## Adjusting the biaxial strain in the (0001) plane to obtain a given minimum direct gap in WMoTe4 (P-6m2)

This section describes how I searched for the biaxial strain in the (0001) plane at which the minimum direct gap of WMoTe4 (P-6m2) equals 1.01 eV within 0.01 eV, with calculations at the rev-vdW-DF2 level in Quantum ESPRESSO 7.5. Only -1.5, -1, -0.5 and 0 % can be used as settings.

The first run, at 0 %, gives 0.93 eV. The value from the first run, taken at an end of the range, was too low. The settings left to try all lie on the same side of it. Of these, -1 % is next, with a result of 1.01 eV. That is close enough to the target of 1.01 eV, and no further runs were needed.